To identify which of 12 crystals that contain tin had a minimum direct gap of 4.698 eV within 0.100 eV, the candidates were calculated individually with mBJ in VASP. Structural relaxation had been carried out separately, with PBE, prior to these calculations.

Values of the mean atomic mass, already known for every candidate, are given in the table below.

```
candidate,mean atomic mass (u)
Mg2GeSnN4 (Pc),37.0
ZrHf2SnO8 (P-42m),57.9
CdSnSeS (Pmm2),85.5
Rb2SnI6 (Fm-3m),116.8
Zn2SnO4 (spinel),44.8
BaTiSnPbO6 (F-43m),60.7
SnSiO4 (P2),35.1
CaSnB2O6 (R-3),27.6
HfSnO4 (Cmmm),60.2
SnSiO4 (C2),35.1
SrCaSn2O6 (P4/mmm),46.1
SrSn2PbO6 (Pmm2),62.8
```

For crystals that contain tin, previous results indicated that the mean atomic mass and the minimum direct gap mostly moved in opposite directions, those with a higher mean atomic mass having a smaller minimum direct gap. This informed the selection.

The search began with BaTiSnPbO6, which gave a minimum direct gap of 3.163 eV. Being too low, the result led to the choice of SnSiO4 (P2), a crystal with a lower mean atomic mass of 35.1 u, which yielded 4.642 eV. This crystal matched the target of 4.698 eV, and the search ended after two runs.